## Selecting from crystals of space group I-42m by minimum direct gap

To find a crystal among 10 crystals of space group I-42m with a minimum direct gap of 1.61 eV, within 0.09 eV, the candidates were calculated one by one with revTPSS, using VASP. The structures used here had previously been relaxed with PBE.

The mean atomic mass of each candidate was already known and is listed in the following table.

```
candidate  mean atomic mass (u)
In2CdSe4                  93.99
RbZr2InO6                 47.87
Rb3NbTe4                 107.46
LaLuAl2O6                 46.38
Rb3NbO8                   39.78
KLaZr2O6                  45.64
Zr2HfTiO8                 44.73
Rb3NbSe4                  83.15
Cs3NbO8                   51.64
LuYAl2O6                  41.38
```

Among crystals of space group I-42m, earlier results had shown that a higher mean atomic mass was mostly accompanied by a smaller minimum direct gap. I used this to choose the next candidate.

The calculation for Cs3NbO8, the first candidate, gave 3.09 eV. To bring the value down, the search moved to a higher mean atomic mass: Rb3NbSe4, with 83.15 u, gave 2.21 eV. A straight line through the last two results placed the target at a mean atomic mass of about 104.63 u. Of the remaining candidates, Rb3NbTe4 came nearest, with 107.46 u, and gave 1.65 eV. This crystal therefore matched the target of 1.61 eV, and the search was complete after three runs.